The target is a mean nearest-neighbour distance of 1.7347 Å for Si3N4 (P31c), with a tolerance of 0.0007 Å. The setting to be varied is the biaxial strain in the (0001) plane. All runs use PET-MAD-S 1.6 in UPET. Only the settings -1, -0.5, 0, +0.5 and +1 % can be computed. Values between them are not available.

We begin at -0.5 %. The result is 1.7240 Å.
So far the result is too low. It is known that stretching a crystal usually moves its atoms apart. The search therefore moves to 0 %. The value there is 1.7275 Å.
A straight line through the last two runs reaches the target at about +1.03 %. The nearest available setting is +1 %. It gives 1.7343 Å.
The result is close enough to 1.7347 Å. The search is complete after three runs.